# Determination of the biaxial strain in the (100) plane that sets the volume per atom of Y3Ga9Pt2 (Immm)

Calculations with PBE in VASP determine which biaxial strain in the (100) plane brings the volume per atom of Y3Ga9Pt2 (Immm) to 18.63 Å³, within 0.02 Å³. Runs are possible only at the following settings: -0.5, 0, +0.5 and +1 %.

At +0.5 %, the first calculation yields 18.88 Å³.

The current value is too high. Since stretching a crystal usually gives it more volume, the next run moves to -0.5 %, which gives 18.64 Å³.

This is within the tolerance of the target, and the search stops after two runs.